# Finding the biaxial strain in the (001) plane that gives SiGeSn2 (Pmm2) a chosen density

Using the unnamed code with LDA, we search for the biaxial strain in the (001) plane at which the density of SiGeSn2 (Pmm2) equals 5.34 g/cm³ to within 0.01 g/cm³. Keep in mind that runs are possible at -2, -1, 0, +1 and +2 % and at no other settings.

At 0 %, the first calculation yields 5.22 g/cm³. We know that stretching a crystal usually lowers its density. With the current value too low, this points to -2 % as the next setting, and the run there gives 5.34 g/cm³. The run at -2 % gives 5.34 g/cm³, close enough to 5.34 g/cm³, and the search ends after two runs.